At which biaxial strain in its plane does the minimum direct gap of MoO3 (single layer) reach 2.80 eV, within 0.03 eV? This was determined with PBE calculations in SIESTA 5.4.2. At -1.6, -0.8, 0, +0.8 and +1.6 %, and at no other setting, runs could be performed.

Starting at 0 %, the calculation yields 2.56 eV. To see which way to move from a value that is too low, the setting is changed to +1.6 %, where the result is 2.79 eV. This lies within the tolerance, so the search ends here.